### Density of states near the Fermi level of Hf (hcp) as a function of thickness of a film with (0001) faces

This section determines the thickness of a film with (0001) faces at which the density of states near the Fermi level of Hf (hcp) reaches 1.76 states/eV per atom, within 0.03 states/eV per atom. The question is answered by calculations with PBEsol in Quantum ESPRESSO 7.5. For this purpose, computations are limited to the values 7.5, 10, 12.5 and 15 Å.

A first calculation is carried out at 10 Å and returns 1.27 states/eV per atom. As the value is too low and the direction of change is not yet known, a second run at 7.5 Å is performed, with a result of 1.75 states/eV per atom. The run at 7.5 Å, giving 1.75 states/eV per atom, satisfies the target of 1.76 states/eV per atom after two runs.